### Finding a crystal with a chosen elastic constant C33 among crystals that contain palladium

Which of 12 crystals that contain palladium has an elastic constant C33 of 233.29 GPa, within 7.00 GPa? The elastic constant C33 is calculated with MACE-MPA-0 in MACE, one candidate at a time.

We start from known values. The formation energy of each candidate has been calculated before, and the table shows the results.

```
candidate	structure	formation energy (eV/atom)
Ni2PdSi6	I4/mmm	-0.2877
Fe6CoPd5	P4/mmm	-0.0229
V4Pd5	I4/mmm	-0.1873
CuPdSn	I4/mmm	-0.2823
NiPd	P-3m1	0.0792
Mn2Fe2Co2PdPt	R3m	0.0442
NiAuPdSn	P3m1	-0.0644
Ni3Pd	P-6m2	0.0904
TiCo2PdSi8	P4/mmm	-0.3442
CoNiPd	P3m1	0.0768
Pd2IrRuGe2	P4/nmm	-0.2098
CaGa2CdPd	P4/nmm	-0.5263
```

Among crystals that contain palladium, a higher formation energy mostly goes with a higher elastic constant C33, according to earlier results. This helps us choose the next candidate.

1. For the first candidate, TiCo2PdSi8, we obtain an elastic constant C33 of 211.12 GPa.
2. Since the value is too low, we look for a higher formation energy. Ni2PdSi6, at -0.2877 eV/atom, gives 211.27 GPa.
3. Too low. We therefore choose Pd2IrRuGe2, whose formation energy is higher (-0.2098 eV/atom), and find 224.09 GPa.
4. A straight line through the last two results puts the target at a formation energy of about -0.1539 eV/atom. Of the remaining crystals, V4Pd5 comes nearest (-0.1873 eV/atom), and it gives 176.76 GPa.
5. Contrary to the rule of thumb, V4Pd5 takes us further from the target. Other factors besides the formation energy must play a role, and we carry on. We are below the target, so we move to Fe6CoPd5, with a higher formation energy of -0.0229 eV/atom. Its result is 231.59 GPa.

Since this crystal meets the target, the search is finished after five runs.